## Target mean nearest-neighbour distance of Ca2GeO4 (I4/mmm): scan over biaxial strain in the (100) plane

Calculations with PBEsol in VASP were run for Ca2GeO4 (I4/mmm) to find the biaxial strain in the (100) plane giving a mean nearest-neighbour distance of 1.9707 Å, within 0.0010 Å. Runs could be carried out only at -0.75, 0, +0.75 and +1.5 %.

A first run was made at +0.75 %. It gave 1.9898 Å. So far the value had been too high. It is established that stretching a crystal usually moves its atoms apart, so 0 % was chosen for the next run, and it gave 1.9819 Å.

Drawing a straight line through the last two results gave about −1.06 % for the target. The run at −0.75 %, the nearest possible setting, gave 1.9710 Å. This was within the tolerance, and the search ended there.